# Screening crystals of four elements for a given elastic constant C33

To find which of 16 crystals of four elements has an elastic constant C33 of 124.6 GPa within 1.0 GPa, we run Stillinger-Weber calculations in LAMMPS 22 Jul 2025, one candidate at a time.

The table below summarizes what earlier calculations give for the volume per atom of each candidate.

```
candidate,structure,volume per atom (Å³)
Cd3HgSe2S2,P3m1,26.29
Zn2HgTeSe2,P3m1,26.23
ZnCd2SeS2,P3m1,24.00
Cd3Hg3Te4Se2,P3m1,31.67
ZnCd3TeSe3,P3m1,27.87
Cd4Hg2Te3Se3,P3m1,30.73
Cd8Te4SeS3,P3m1,29.53
CdHg3TeS3,P3m1,26.87
Cd2Hg2TeS3,P3m1,26.95
Cd2Hg2SeS3,P3m1,25.70
Zn3Hg2Se3S2,R3m,23.67
CdHg2Te2S,P3m1,30.57
Hg3TeSeS,P3m1,28.72
Cd5Te2SeS2,R3m,28.82
Cd4TeSeS2,P3m1,27.62
ZnHg3Se2S2,P3m1,25.13
```

For crystals of four elements, a larger volume per atom has mostly gone along with a lower elastic constant C33 in earlier results. That trend guides which candidate to try.

We begin with Zn2HgTeSe2, whose elastic constant C33 comes out as 89.9 GPa. The value falls short, so we move to ZnCd2SeS2, with a smaller volume per atom of 24.00 Å³, and obtain 124.1 GPa. That settles it: this is the crystal the search set out to find.